Calculations with MACE-MPA-0 in MACE are used to find the biaxial strain in the (010) plane that brings the volume per atom of MnNiB2P2 (Pm) to 10.378 Å³ within 0.030 Å³. Only the following settings can be evaluated: -2.4, -1.2, 0, +1.2 and +2.4 %.

At 0 %, the initial run gives 10.532 Å³. The value so far is too high. Since stretching a crystal usually gives it more volume, the next run uses −1.2 %, which gives 10.384 Å³. This meets the tolerance, and the search is complete after two runs.